The task is to find the strain along [001] under uniaxial stress at which the density of W3MoO12 (Pmm2) reaches 5.979 g/cm³, within 0.010 g/cm³. We answer this with PET-OMat-S calculations in UPET. Runs can only be done at the following settings: -3, -1.5, 0, +1.5 and +3 %.

Starting at -3 %, we obtain 6.234 g/cm³. It helps to remember that stretching a crystal usually lowers its density. Our value is too high, so -1.5 % is the next setting on the right side, and it gives 6.153 g/cm³. From the last two runs, a linear estimate puts the target at roughly +1.7 %. We run at +1.5 %, as close as we can get, and obtain 6.032 g/cm³. A linear estimate from the last two runs points to about +2.8 %. We take +3 %, the closest available setting, and get 5.973 g/cm³. That falls within the tolerance, so the search is finished.

For reference, here are all of the runs in the order they were carried out.

```
strain (%)	density (g/cm³)
-3	6.234
-1.5	6.153
1.5	6.032
3	5.973
```